## WMo2 (CdI2 type): setting the density with the biaxial strain in the (0001) plane

At what biaxial strain in the (0001) plane does the density of WMo2 (CdI2 type) come to 12.844 g/cm³, within 0.040 g/cm³? Calculations with r2SCAN+rVV10 in VASP 6.6.1 answer this. The available settings are limited to 0, +1.2, +2.4 and +3.6 %.

We start at 0 % and get 13.297 g/cm³. Our current value is too high, and stretching a crystal usually lowers its density. The search therefore moves to +1.2 %, which gives 13.118 g/cm³.

The last two runs, joined by a straight line, put the target at roughly +3.0 %. At +3.6 %, the closest setting to that, the result is 12.764 g/cm³. At +1.2 % we are on one side of the target and at +3.6 % on the other. A run at +2.4 %, between the two, gives 12.941 g/cm³. The target of 12.844 g/cm³ sits between the results for +2.4 % and +3.6 %, two neighbouring settings, but neither comes within the tolerance. The search therefore ends with no setting found. The closer result belongs to +3.6 % at 12.764 g/cm³, and a straight line between the two gives about +3.1 % as the point where the target would be met.